The target is a Grüneisen parameter of 0.66, within 0.01, among 9 crystals of space group P4_2/mnm. Calculations with r2SCAN in VASP were done for one candidate at a time.

For each of the candidates, the shear modulus is known from previous calculations. These values are given below.

| candidate | shear modulus (GPa) |
|---|---|
| Ge | 38.18 |
| AlAs | 23.21 |
| InP | 23.69 |
| CdO | 11.90 |
| MgO | 41.31 |
| GaP | 42.27 |
| BeO | 138.22 |
| AlN | 108.16 |
| GaN | 89.02 |

Earlier results for crystals of space group P4_2/mnm show that those with a higher shear modulus mostly have a larger Grüneisen parameter, and this was used to guide the choice of candidates.

First, GaN was calculated, and the result is 0.76. The value is above the target, so the next candidate has a lower shear modulus. This is GaP (42.27 GPa), which gives 0.65. Since this is within the tolerance, the search ended here with the crystal that was being looked for, having needed two runs.